For CeO2 (fluorite), the biaxial strain in the (001) plane is sought at which the minimum direct gap equals 2.29 eV to within 0.01 eV. The calculations employ r2SCAN and were run in VASP. It should be noted that results can be obtained only at -1.5, -0.75, 0, +0.75 and +1.5 %.

The initial run was made at +0.75 % and produced 2.21 eV. To determine the direction of change, given that the value is too low, a second run was made at −0.75 %. It produced 2.29 eV. The tolerance is met, and the search is accordingly closed.